## Screening crystals that contain scandium by band gap

To find which of 9 crystals that contain scandium reaches a band gap of 5.16 eV (within 0.10 eV), I calculated candidates one after the other using sX-LDA in VASP. The crystal structures were relaxed with HSE06 before these calculations.

The table gives the mean atomic mass, known beforehand, for each candidate.

```
candidate   structure  mean atomic mass (u)
Li2ScInS4      P222_1                  37.7
ScGaN2           R-3m                  35.7
ScInAg2S4      P222_1                  63.0
Sc2Sn2O7         C2/m                  39.9
Sc2Ge2O7         C2/m                  31.6
Sc2GeSnO7          Cm                  35.7
ScInCu2S4      P222_1                  51.9
ScInAu2S4      P222_1                  85.2
Sc2In2P3F3         C2                  46.9
```

Earlier results for crystals that contain scandium show that those with a higher mean atomic mass mostly have a smaller band gap, so I used that to guide the choice.

The first candidate was ScInAg2S4, and its band gap came out as 2.20 eV.

That is too low, so the next candidate needed a lower mean atomic mass: Sc2Ge2O7, with 31.6 u. It gave 6.14 eV.

Going by a straight line through the last two results, a mean atomic mass of about 39.4 u should hit the target. That made Sc2Sn2O7, with 39.9 u, the next choice, and it gave 4.44 eV.

Since the result was too low, I moved to a crystal with a lower mean atomic mass, Sc2GeSnO7 (35.7 u), and got 5.18 eV.

That matches the target of 5.16 eV, so the search among the crystals ended here after four runs.